Matching the density of Co3NiSi8 (R-3m) to a goal through the pressure

We want to find the pressure at which Co3NiSi8 (R-3m) has a density of 5.08 g/cm³, give or take 0.02 g/cm³. To find it, we run PBE calculations in CP2K. The available settings are limited to 0, 5, 10 and 20 GPa.

At 0 GPa, the first calculation yields 4.93 g/cm³. Our current value is too low, and pressure raises the density. The search therefore moves to 10 GPa, which gives 5.19 g/cm³. Drawing a straight line through the last two results, we expect the target near 5.8 GPa. We take the closest available setting, 5 GPa, and get 5.07 g/cm³. That is within the tolerance, so the search ends here.